Adjustment of biaxial strain in the (111) plane for a prescribed volume per atom of AlRu (CsCl type)

At which biaxial strain in the (111) plane does the volume per atom of AlRu (CsCl type) reach 13.63 Å³, within 0.03 Å³? This is determined by calculations with PBEsol in CP2K. No settings other than -1.5, -0.75, 0, +0.75 and +1.5 % were considered in the calculations.

A first run is made at +0.75 %. It gives 13.48 Å³.

The next run used +1.5 %, which gave 13.62 Å³. This setting was chosen on the side indicated by physics, since stretching a crystal usually gives it more volume and the preceding value was too low. This meets the target: at +1.5 %, 13.62 Å³ is obtained. In total, two runs were made.